The aim is to find the biaxial strain in the (001) plane at which HfNiSi (half-Heusler) has a density of 9.15 g/cm³ to within 0.01 g/cm³, using PW91 in SIESTA 5.4.2. The settings open to us are limited to -2.25, -1.5, -0.75 and 0 %.

The run at 0 % comes out at 9.06 g/cm³.

Stretching a crystal usually lowers its density, as is well established. With the value too low, the search moves to -0.75 % and obtains 9.15 g/cm³.

That falls within the tolerance, which ends the search after two runs.